### Target longitudinal speed of sound: a search among crystals with the half-Heusler structure

We are looking among 10 crystals with the half-Heusler structure for one with a longitudinal speed of sound of 5.21 km/s, give or take 0.08 km/s. Candidates are calculated one by one with LDA in GPAW.

Here is the mean nearest-neighbour distance of each candidate, taken from earlier calculations:

```json
[
  {"candidate": "LuZnSn", "mean nearest-neighbour distance (Å)": 2.74},
  {"candidate": "HfPtSi", "mean nearest-neighbour distance (Å)": 2.60},
  {"candidate": "TiIrSb", "mean nearest-neighbour distance (Å)": 2.62},
  {"candidate": "MgZnSn", "mean nearest-neighbour distance (Å)": 2.71},
  {"candidate": "LiAlSi", "mean nearest-neighbour distance (Å)": 2.54},
  {"candidate": "HfNiSi", "mean nearest-neighbour distance (Å)": 2.46},
  {"candidate": "HfRhAs", "mean nearest-neighbour distance (Å)": 2.59},
  {"candidate": "HfPdSi", "mean nearest-neighbour distance (Å)": 2.58},
  {"candidate": "YCdPb", "mean nearest-neighbour distance (Å)": 2.96},
  {"candidate": "HfNiGe", "mean nearest-neighbour distance (Å)": 2.48}
]
```

Earlier results for crystals with the half-Heusler structure show that a larger mean nearest-neighbour distance mostly goes with a lower longitudinal speed of sound. We use that to guide the choice. For the first candidate, HfPtSi, the longitudinal speed of sound is 4.77 km/s. That is too low, so we move to a crystal with a smaller mean nearest-neighbour distance: LiAlSi, at 2.54 Å. It gives 8.38 km/s. A straight line through the last two results puts the target at a mean nearest-neighbour distance of about 2.59 Å. Of the crystals left, HfRhAs comes nearest, at 2.59 Å, and it gives 4.85 km/s. A linear estimate from the last two points lands at about 2.58 Å for mean nearest-neighbour distance. The closest remaining candidate is HfPdSi (2.58 Å), which gives 5.13 km/s. This crystal fits the requirement, which wraps up the search after four runs.